### LiCl (wurtzite) and pressure: a step-by-step search for a wanted minimum direct gap

Here we search for the pressure that brings the minimum direct gap of LiCl (wurtzite) to 6.181 eV, to within 0.020 eV. Each trial is a calculation with PBE in VASP. Only 0, 1, 2, 3 and 4 GPa are available as settings for the runs, and any answer must be chosen from among them.

Our first calculation, at 0 GPa, yields 5.952 eV. Since the first run sat at the edge of the available settings and its value was too low, all remaining candidates lie on one side. Of these, 1 GPa comes next, and it gives 6.076 eV. Using a straight line through the last two points, we estimate that the target lies at about 1.8 GPa. The run at 2 GPa, the nearest available setting, yields 6.185 eV. This is close enough to 6.181 eV to count as a match, so no further runs are needed. In total we made three runs.